This search looks for the pressure that gives AlB3N4 (Imm2) a change in volume per atom of −2.767 %, within 0.200 %. All runs use PBE+D3(BJ) in VASP 6.6.1. Calculations can be done for 0.5, 1, 1.5 and 2 GPa and for no other settings.

The first run is at 2 GPa. It gives −4.986 %.

An extreme setting was used for the first run. The value it gave was too low. The search can only move one way from there. 1 GPa came next. It gave −2.797 %. This lies within the tolerance. The search ends.